To find the pressure at which the volume per atom of FeS2 (Pa-3) comes to 12.37 Å³ within 0.05 Å³, we ran PBEsol calculations in GPAW. Only the settings 0, 5, 10, 15 and 20 GPa were available for the runs.

We started at 15 GPa, which gave 11.84 Å³. Because pressure lowers the volume per atom and the last result was too low, the next setting followed directly: 5 GPa. Its run gave 12.37 Å³. This was close enough to 12.37 Å³, which ended the search after two runs.